# Setting the density of states near the Fermi level of LaSe (rock salt) by varying the share of La replaced by Y

Our question concerns LaSe (rock salt): which share of La replaced by Y yields a density of states near the Fermi level of 0.47 states/eV per atom within 0.01 states/eV per atom? We proceed by running PBEsol calculations in VASP. Calculations are available only at 0, 33.3, 66.7 and 100 %, so the answer has to be one of these settings.

A first calculation at 0 % yields 0.57 states/eV per atom.
The first run used a setting at the end of the available range, and its result was too high. Only settings on one side therefore remain, and the next to try is 33.3 %, which gives 0.55 states/eV per atom.
We are closer but not there yet. Going further, to 66.7 %, yields 0.53 states/eV per atom.
The step helped but was too small, so we continue to 100 % and find 0.48 states/eV per atom.
We have thus reached 0.47 states/eV per atom within the tolerance, and the search finishes here.